**A wanted lattice parameter b for SnO2 (Pbcn), reached by changing the share of Sn replaced by Si**

At which share of Sn replaced by Si does the lattice parameter b of SnO2 (Pbcn) come to 5.20 Å? The tolerance is 0.04 Å. Runs are done with PBEsol in VASP. The choice is limited to 0, 25, 50, 75 and 100 %. Runs at other settings are not possible.

The search starts at 50 %, which gives 5.40 Å. Above target. With one point the trend is unknown, so 25 % is tried next. Result: 5.59 Å.

Drawing a straight line through the two latest runs points to about 76 %. So the next run is at 75 %, which gives 5.21 Å. Target met: 75 % gives 5.21 Å. Runs made: three runs.